Runs with PBEsol in VASP were used to locate the pressure at which the lattice parameter c of Sc2Ge2O7 (C2/m) equals 4.8389 Å to within 0.0060 Å. Only 0, 3, 6, 9 and 12 GPa are available as settings for the runs.

A first calculation at 0 GPa returns 4.9294 Å. So far the value is too high. The next setting follows from the fact that pressure usually shortens the lattice parameters, which points to 3 GPa. Its result is 4.8975 Å. A linear estimate from the last two points puts the target near 8.5 GPa. The closest setting that can be run is 9 GPa, and it gives 4.8395 Å. That meets the target within the tolerance, and the search ends there.